This brief looks for the biaxial strain in the (10-10) plane at which Al4C3 (R-3m) has a mean nearest-neighbour distance of 1.949 Å, to within 0.002 Å. The calculations use PBEsol and are run with SIESTA. For reference, the available settings are -3, -2, -1 and 0 %, and no others.

At 0 %, the first calculation yields 1.974 Å. The value so far is too high. Since stretching a crystal usually moves its atoms apart, the next run moves to -1 %, which gives 1.961 Å.

The last two points define a straight line that meets the target at about -1.9 %. At -2 %, the closest available setting, the value is 1.948 Å. The result meets the target within the tolerance, which ends the search after three runs.